The target is a Fermi velocity of 6.8 ×10⁵ m/s for ZrTiN2 (R-3m), with a tolerance of 0.1 ×10⁵ m/s. The setting to be varied is the biaxial strain in the (0001) plane. All runs use PBEsol in VASP 6.6.1. Runs are possible at -1, 0, +1 and +2 %, and at no other setting.

The first setting is 0 %. It gives 7.0 ×10⁵ m/s. The result lies too high. A single run cannot tell us the direction. A second run at -1 % gives 7.1 ×10⁵ m/s. On a linear estimate, the target lies at about +2.0 %. The nearest setting we can use is +2 %. There the value is 6.6 ×10⁵ m/s. A straight line through the last two runs reaches the target at about +0.8 %. The nearest available setting is +1 %. It gives 6.8 ×10⁵ m/s. This is within the tolerance. No further run is needed.